The aim was to find which of 14 crystals that contain zirconium had an elastic constant C13 of 97.1 GPa, within 5.0 GPa. The elastic constant C13 was calculated with PET-OMat-S in UPET for one candidate at a time. The following table records the volume per atom of the candidates, taken from calculations made earlier.

```
candidate     structure  volume per atom (Å³)
ZrHf4N5            R-3m                  11.8
ZrTiVC2             R3m                  12.6
Mg2ZrVS6             R3                  20.0
Zr3Co3SiGe2       P-62m                  15.3
ZrAlC2             R-3m                  11.5
ZrCo6Si2Ge4       P-6m2                  12.9
Zr2HfTaNb2N6       P3m1                  11.5
ZrHfAl4C5           R3m                  12.0
Zr5SiN8             I-4                  13.7
Zr2NbCN2           I4mm                  12.0
ZrFe6Ge4           R-3m                  13.6
SrZrNi10         P6/mmm                  13.5
BaZrP2O8          P-3m1                  15.6
Zr5SiN8            R-3m                  12.9
```

The choice of candidates was guided by earlier results for crystals that contain zirconium, in which the elastic constant C13 was mostly lower where the volume per atom was larger.

The search began with Zr5SiN8 (R-3m), which gave an elastic constant C13 of 114.2 GPa. To lower the result, a candidate with a larger volume per atom was selected, namely Zr5SiN8 (I-4) (13.7 Å³). It gave 62.5 GPa. The value lay below the target, so the search moved to a smaller volume per atom. For SrZrNi10, with 13.5 Å³, the calculation gave 92.6 GPa. The value agreed with the target of 97.1 GPa, so this crystal was taken as the one sought.